We look for a crystal with an effective electron mass of 0.21 mₑ, give or take 0.02 mₑ, among 15 crystals that contain cadmium. Each candidate is calculated in turn with PBE in VASP. Earlier calculations provide the band gap of every candidate, as summarized in the following table.

```
candidate,structure,band gap (eV)
Zn6Cd2Te2SeS5,Cmm2,0.8
MgZnCd2O4,Cm,0.6
ZnCd2Te2Se,P3m1,0.4
Sc2CdO4,I-4,2.8
Mg5CdO6,P2/m,2.7
MgCdSn2O6,Pmc2_1,1.3
Mg2Cd2HgS5,P3m1,0.7
ZnCd4Se5,R3m,0.5
ZnAl4CdO8,C2/m,2.4
MgZn2Cd2O5,R3m,0.3
Cd8TeSe4S3,R3m,0.4
MgZnCd2Sn4O12,R3,1.3
CdTiO3,R-3,2.9
Cs2Cd2Br3Cl3,P-6m2,3.1
Ba2ZnCdSe2O2,Pm,0.5
```

For crystals that contain cadmium, earlier calculations show that the effective electron mass is mostly larger where the band gap is larger. We made use of this trend when choosing candidates. For ZnCd2Te2Se, the first candidate, the calculated effective electron mass is 0.05 mₑ. The result is below the target. We therefore pick Mg2Cd2HgS5, whose band gap is larger at 0.7 eV, and obtain 0.16 mₑ. The next candidate is chosen with a straight line through the last two results, which meets the target at a band gap of about 0.8 eV. This is closest to Zn6Cd2Te2SeS5 (0.8 eV), which gives 0.11 mₑ. With Zn6Cd2Te2SeS5 the value went the wrong way, contrary to the rule of thumb. This shows that the band gap alone does not decide the result, and the search goes on. To bring the value up, we take MgCdSn2O6, which has a larger band gap (1.3 eV). This gives 0.20 mₑ. Since this crystal meets the target, we stop here.